Take AlN (zinc blende). We change its biaxial strain in the (111) plane until the volume per atom is 10.976 Å³, within 0.020 Å³. The calculations are PBE, done in SIESTA 5.4.2. The catch is that runs exist for 0, +0.75, +1.5 and +2.25 % and for nothing in between.

We start at 0 %. The result is 10.715 Å³. The value came out too low. What we know is that stretching a crystal usually gives it more volume. So +0.75 % is the sensible next step. It gives 10.848 Å³. A linear estimate from the last two points puts the target near +1.47 %. We run at +1.5 %, the closest available setting. That gives 10.983 Å³. So +1.5 % is our answer. Its value of 10.983 Å³ lies within the tolerance. That took three runs.